## Locating a given minimum direct gap among crystals that contain sodium

This record addresses the following question: which of 12 crystals that contain sodium has a minimum direct gap of 2.220 eV, within 0.200 eV? The minimum direct gap is calculated for one candidate at a time with HSE06@PBE in GPAW. Structural relaxation was carried out separately, with r2SCAN, before the properties were computed. Listed below is the mean atomic mass of each candidate, which is known beforehand.

```
candidate                   mean atomic mass (u)
NaAgO (I4/mmm)                              49.0
Na2S3 (Cmc2_1)                              28.4
NaAgGeS3 (P2_1)                             49.9
Na2SnAs2 (Ibam)                             62.9
Na2Si2O5 (Ccc2)                             20.2
BaNaHfBiO6 (F-43m)                          64.4
NaLiSe2 (P6_3/mmc)                          47.0
Na2TaNbSe6 (R3)                             79.4
NaCdCl3 (cubic perovskite)                  48.4
Na4Ag4Te2SeS (I4mm)                         74.1
Na2CO3 (C2/m)                               17.7
Na3AlP2 (Ibam)                              26.3
```

For crystals that contain sodium, earlier results indicate that mean atomic mass and minimum direct gap mostly move in opposite directions. Candidates with a higher mean atomic mass are therefore expected to have a smaller minimum direct gap.

The first candidate is Na2TaNbSe6, with a minimum direct gap of 1.630 eV. This result is too low. A crystal with a lower mean atomic mass is therefore next. This is Na4Ag4Te2SeS, with a mean atomic mass of 74.1 u. It gives 0.939 eV. The result for Na4Ag4Te2SeS moved away from the target, contrary to the rule of thumb. The mean atomic mass therefore does not determine the outcome alone. Since the result is below target, Na2SnAs2 is chosen for its lower mean atomic mass of 62.9 u. It gives 1.365 eV. The straight line through the two most recent results reaches the target at a mean atomic mass of about 40.4 u. NaLiSe2, whose mean atomic mass of 47.0 u is nearest, yields 1.359 eV. Against the guiding tendency, the value for NaLiSe2 is further from the target. The search continues, taking this into account, since the mean atomic mass is not decisive on its own. Since the result is below target, Na2S3 is chosen for its lower mean atomic mass of 28.4 u. It gives 2.267 eV. The search therefore ends with this crystal, having required five runs in total.